The goal is to find which of 8 crystals of space group Cm that contain oxygen has a band gap of 7.18 eV, within 0.10 eV. The band gap is calculated with PBE0@PBE in GPAW, one candidate at a time. These calculations start from structures that had already been relaxed with r2SCAN.

The following table gives the mean atomic mass of each candidate, which is already known.

```
candidate      mean atomic mass (u)
CdSnO3                        55.82
Si2Sn2SO7                     36.47
MgCd7O8                       58.70
AlIn3O6                       46.74
ZrSi2Ge4SnO16                 33.86
TaNbO5                        50.55
Mg2Zn3CdO6                    37.76
SiGeO4                        27.45
```

Earlier results for crystals of space group Cm that contain oxygen show a trend. Those with a higher mean atomic mass mostly have a smaller band gap. We use this to guide the choice.

For the first run, I chose TaNbO5. Its calculated band gap is 4.75 eV.

The result falls short of the target. The next crystal needs a lower mean atomic mass. ZrSi2Ge4SnO16 fits this with 33.86 u. Its result is 4.75 eV.

The last result is below the target. So I looked for a lower mean atomic mass. SiGeO4 has a mean atomic mass of 27.45 u and gives 7.22 eV.

The result lies within the tolerance. This crystal is the answer, found after three runs.